A lattice parameter a of 5.4755 Å, within 0.0050 Å, is sought among 8 crystals of space group I-4 that contain sulfur. The lattice parameter a of each candidate is obtained separately from a CHGNet 0.3.0 calculation in the chgnet package.

Already known for all of them, the mean atomic mass is shown in the following table.

| candidate | mean atomic mass (u) |
|---|---|
| ZnAlGaS4 | 41 |
| MnCu2SnS4 | 54 |
| MgCu2SnS4 | 50 |
| Cu2HgSnS4 | 72 |
| CdCu2SnS4 | 61 |
| Cu2ZnSnS4 | 55 |
| InCuGeS4 | 54 |
| ZnCuAgSnS4 | 60 |

The choice is guided by earlier results for crystals of space group I-4 that contain sulfur, in which the mean atomic mass and the lattice parameter a mostly rise together.

Starting with ZnAlGaS4, the calculation gives 5.3674 Å. The value is too low, which points to a higher mean atomic mass. The next choice, InCuGeS4 at 54 u, yields 5.5909 Å. By a linear estimate from the last two results, the target corresponds to a mean atomic mass near 47 u. The closest remaining candidate is MgCu2SnS4 (50 u), which yields 5.4734 Å. The value is close enough to the target of 5.4755 Å, so the search ends with this crystal.